Among 12 crystals of four elements, which one has a band gap of 1.172 eV to within 0.100 eV? I find out by calculating candidates one by one with revTPSS, in VASP 6.6.1.

The mean nearest-neighbour distance of each candidate is known from earlier calculations and is listed below.

```
candidate,structure,mean nearest-neighbour distance (Å)
MnFeNiPt,P4mm,2.5285
ZrGe2SnO6,R3m,2.0053
YScB2S6,R-3,1.9910
Al2Ga2InAs5,Cm,2.4729
TiRuCN,R3m,2.0352
BaSn2PbO6,I4mm,2.1856
Nb4Co4SiGe3,P-43m,2.4243
TiVCN,R3m,2.0829
NbCd2SbAs4,Pmm2,2.5654
GePbTeS,R3m,2.8632
BaHfAl2O6,I-42m,2.0192
Li2TaAsO6,R-3,1.8851
```

Among crystals of four elements, a larger mean nearest-neighbour distance has mostly gone with a smaller band gap in earlier results. I let this guide which candidate to try.

GePbTeS comes first and gives 0.546 eV. The value falls short of the target. Next comes NbCd2SbAs4, with a smaller mean nearest-neighbour distance of 2.5654 Å, and it gives 0.000 eV. This goes against the rule: NbCd2SbAs4 lies further from the target than before. So mean nearest-neighbour distance alone does not settle the matter, and I continue. Since the result lies below the target, I choose a candidate with a smaller mean nearest-neighbour distance. It is BaSn2PbO6 (2.1856 Å), and the result is 1.225 eV. This is the crystal I was looking for.